Target lattice parameter c of CdSnS2 (P4mm): determination of the required pressure

At which pressure does the lattice parameter c of CdSnS2 (P4mm) come to 3.68 Å, within 0.02 Å? This is answered by rev-vdW-DF2 calculations carried out in VASP 6.6.1. The settings available for runs are limited to 0, 0.5, 1 and 2 GPa.

A first run is made at 0 GPa, giving 3.86 Å.

It is known that pressure usually shortens the lattice parameters. With the current value too high, 1 GPa was therefore chosen next, and 3.74 Å was obtained.

Continuing in the same direction, a run at 2 GPa gives 3.65 Å.

The search ends without a match. The results for 1 GPa and 2 GPa, which are adjacent settings, bracket 3.68 Å, yet both fall outside the tolerance. 2 GPa comes closest, at 3.65 Å. Linear interpolation places the target at roughly 1.67 GPa.